Band gap of BaCaTi2O6 (P4/mmm) versus biaxial strain in the (001) plane: search for a target value

We search for the biaxial strain in the (001) plane that brings the band gap of BaCaTi2O6 (P4/mmm) to 1.64 eV, within 0.01 eV, using PBEsol calculations in VASP. Results can be obtained for 0, +1.5, +3 and +4.5 %, but not for intermediate or other settings.

A first run at 0 % gives 1.78 eV. With the value of the first run too high at the extreme setting, the search can proceed in one direction only. It continues with +1.5 %, giving 1.71 eV. A straight line through the two latest results meets the target near +3.0 %, so +3 % is run next. It gives 1.64 eV. The result is within tolerance, which ends the search after three runs.